# Films with (10-10) faces: selection by surface energy

Goal: among 10 films with (10-10) faces, find one with a surface energy of 0.48 J/m², within 0.09 J/m². Surface energy is calculated one candidate at a time with PBEsol in Quantum ESPRESSO 7.5.

Earlier calculations supply mean nearest-neighbour distance for all candidates, listed below.

```
candidate        crystal structure    film  mean nearest-neighbour distance (Å)
Al5GaN6(10-10)                P31m  14.1 Å                               1.8656
NiTe(10-10)              NiAs type   3.4 Å                               2.5760
CoPd(10-10)                   R-3m   4.6 Å                               2.4170
Ti2NbN3(10-10)               P-3m1   7.8 Å                               2.0079
MnSe(10-10)              NiAs type  13.1 Å                               2.5831
ZnAu(10-10)              NiAs type   3.4 Å                               2.4859
Pb3Te2Se(10-10)              P-3m1  15.5 Å                               3.0129
Al3Cu(10-10)                 P-3m1   4.8 Å                               2.5469
NbMnP2(10-10)                P-3m1   5.6 Å                               2.3568
Ta2WN3(10-10)                P-62m   4.5 Å                               1.9865
```

Earlier results on films with (10-10) faces show a trend: where mean nearest-neighbour distance is larger, surface energy is mostly lower. Candidates are chosen with this in mind.

Starting with NbMnP2(10-10), the surface energy comes out as 1.77 J/m².

This is too high, so a crystal with a larger mean nearest-neighbour distance comes next: MnSe(10-10), whose mean nearest-neighbour distance is 2.5831 Å. It gives 0.62 J/m².

Result too high. Next candidate Pb3Te2Se(10-10), mean nearest-neighbour distance 3.0129 Å, larger than before. Result 0.43 J/m².

Target met. This crystal ends the search after three runs.